To find which of 9 crystals of space group Pm that contain selenium has a Debye temperature within 4 K of 210 K, I calculated the candidates in turn with MACE-MPA-0+D3(BJ), using MACE.

The table below lists the mean nearest-neighbour distance of each candidate, which I took from earlier calculations.

```
candidate,mean nearest-neighbour distance (Å)
Bi4Se3SCl4,2.8163
Na2Sb2TeSe3,2.9071
Zn4Te3Se,2.5535
Na2Sb2Te3Se,2.9928
Ga4Te2SeS,2.4632
Ba2SeSO6,1.8678
Bi5Sb3Se12,2.7609
Sc3SbTe4Se2,2.8051
ZrHfTi2Se8,2.6220
```

I chose with one rule in mind: for crystals of space group Pm that contain selenium, earlier results show the mean nearest-neighbour distance and the Debye temperature mostly move in opposite directions, so a larger mean nearest-neighbour distance points to a lower Debye temperature.

The first crystal I calculated was Bi5Sb3Se12, which gave 154 K. Too low. Next I took Ga4Te2SeS, whose mean nearest-neighbour distance is smaller (2.4632 Å), and got 223 K. From a linear estimate based on the last two results, the target should be near a mean nearest-neighbour distance of 2.5193 Å. The closest remaining candidate is Zn4Te3Se, at 2.5535 Å, which gave 213 K. That makes this the crystal I was after, matching 210 K closely enough.